We want the biaxial strain in the (001) plane at which the density of Na3Cu5O4 (Cm) comes to 4.600 g/cm³, give or take 0.006 g/cm³. Calculations with PBEsol in Quantum ESPRESSO should tell us. We can run the calculations at -2.4, -1.6, -0.8 and 0 % and at no other settings.

The first run, at −0.8 %, gives 4.586 g/cm³.

So far the result is too low. We know that stretching a crystal usually lowers its density, so that points to −1.6 % as the next setting. It gives 4.615 g/cm³. This one does not converge on a setting. The target, 4.600 g/cm³, lies between what −1.6 % and −0.8 % give, and both are outside the tolerance. −0.8 % comes closest with 4.586 g/cm³. Linear interpolation suggests about −1.19 % would hit it.